### Search for the biaxial strain in the (110) plane that gives GaInTe2 (I4/mcm) a target strain normal to the plane

The question is at which biaxial strain in the (110) plane the strain normal to the plane of GaInTe2 (I4/mcm) reaches 1.519 %, within 0.100 %. Calculations with r2SCAN in the unnamed plane-wave code answer it. Runs are possible only at the following settings: -2, -1, +1 and +2 %.

The first setting is -1 %. It yields 0.765 %. The last result was too low. It follows from physics that a crystal that is stretched in a plane usually gets thinner across it. The search accordingly proceeds to -2 %. The run gives 1.502 %. The condition is fulfilled. No further runs are needed.